## Searching crystals that contain indium for a wanted density

To find a density of 4.02 g/cm³ within 0.20 g/cm³ among 9 crystals that contain indium, we calculated the candidates one at a time with PBE in VASP. The candidates and their known values of mean atomic mass are listed below.

| candidate | mean atomic mass (u) |
|---|---|
| Al2InBP4 (P3m1) | 38 |
| Al5InAs6 (Cm) | 58 |
| Al2InF9 (P4/mmm) | 28 |
| KInH2O2 (Amm2) | 31 |
| LuInO3 (I4/mcm) | 68 |
| GaInAg2Te4 (I-4) | 114 |
| Li2AlIn (Heusler) | 39 |
| LiInSnSb2 (P-4m2) | 97 |
| Hf2InAgO6 (P4/mmm) | 68 |

For crystals that contain indium, earlier results point to a rule: a higher mean atomic mass usually means a higher density. That guides the choice of candidates. The search begins with KInH2O2, at 3.22 g/cm³. Since that is too low, we pick Li2AlIn, whose mean atomic mass is higher at 39 u. Its result is 3.69 g/cm³. The result is below the target, so the next candidate should have a higher mean atomic mass. Al5InAs6, with 58 u, comes out at 3.96 g/cm³. This is the crystal the search was after, found after three runs.